# Screening films that contain nitrogen for a crystal with a given electron affinity

Among 13 films that contain nitrogen, we look for one with an electron affinity of 2.641 eV, to within 0.100 eV. Calculations use r2SCAN+D3(BJ) in VASP, one candidate per run. All structures used here come from a prior relaxation with PBEsol. For each candidate, the band gap from earlier calculations is listed here.

```
candidate       crystal structure    film  band gap (eV)
Si2GeN4(010)               P2_1/m   7.4 Å           1.31
CdCN2(110)                  I-42d   3.4 Å           2.88
AlGaAsN(11-20)                R3m   7.1 Å           0.71
Ca2HN(10-10)                P-3m1  15.0 Å           0.72
NaN3(100)                    C2/m  17.7 Å           4.50
AlN(10-10)               wurtzite  13.5 Å           3.18
Ga3AsPN(010)                   Cm   7.3 Å           1.89
MgSnN2(11-20)                 R3m   5.1 Å           0.33
In3As2N(11-20)               P3m1   6.0 Å           0.59
Si3N4(0001)                P6_3/m   7.3 Å           2.32
NaSnN(11-20)               P6_3mc   5.0 Å           0.63
InN(110)              zinc blende   8.8 Å           0.63
CaGeN2(110)                 I-42d   7.7 Å           2.39
```

Earlier results for films that contain nitrogen show that those with a larger band gap mostly have a smaller electron affinity. We use this to guide the choice.

For Si3N4(0001), the first crystal calculated, the electron affinity is 3.704 eV. The last value is too high. A larger band gap points to AlN(10-10), at 3.18 eV, which gives 2.677 eV. The result is close enough to 2.641 eV, so we have found the crystal we were after.